Tuning the volume per atom of Cr3FeO6 (R3) by biaxial strain in the (0001) plane

At what biaxial strain in the (0001) plane is the volume per atom of Cr3FeO6 (R3) equal to 9.98 Å³, within 0.02 Å³? MACE-MPA-0 calculations in MACE give the answer. The search is limited to -3, -2, -1 and 0 %, as runs at other settings are not possible.

First run: 0 %, result 10.32 Å³. The current value is too high. It is known that stretching a crystal usually gives it more volume. This points to -2 %, and the run there gives 10.07 Å³. A linear estimate from the last two runs puts the target near -2.7 %. The closest setting, -3 %, gives 9.97 Å³. Close enough to the target. Search finished after three runs.